Screening crystals of space group R-3 that contain oxygen for a chosen band gap

In this section I try to find which of 8 crystals of space group R-3 that contain oxygen has a band gap of 2.050 eV to within 0.100 eV, calculating the band gap of one candidate after another with LDA in FLEUR. All calculations were done on structures that had previously been relaxed with PBEsol. Since the mean atomic mass is already available for every candidate, it is given in the following table.

```
candidate  mean atomic mass (u)
MgGeO3                    28.99
La2PtSnO6                 68.76
La2HfPbO6                 75.95
MgSnO3                    38.20
MgSiO3                    20.08
MgTiO3                    24.03
La2TiPbO6                 62.89
TiMnO3                    30.16
```

For crystals of space group R-3 that contain oxygen, earlier results indicate that a higher mean atomic mass usually goes together with a smaller band gap. This helped in deciding which candidate to try.

The first calculation was done for MgSiO3, and the result is 6.020 eV.

Since the result is too high, I chose a crystal with a higher mean atomic mass next, namely La2PtSnO6 (68.76 u), and it gives 0.000 eV.

Because the last result is too low, MgSnO3 was taken next, as its mean atomic mass of 38.20 u is lower, and the calculation gives 2.677 eV.

Because the last result is too high, La2TiPbO6 was taken next, as its mean atomic mass of 62.89 u is higher, and the calculation gives 2.022 eV.

This value is sufficiently close to the target, so this crystal is the one the search was aiming for.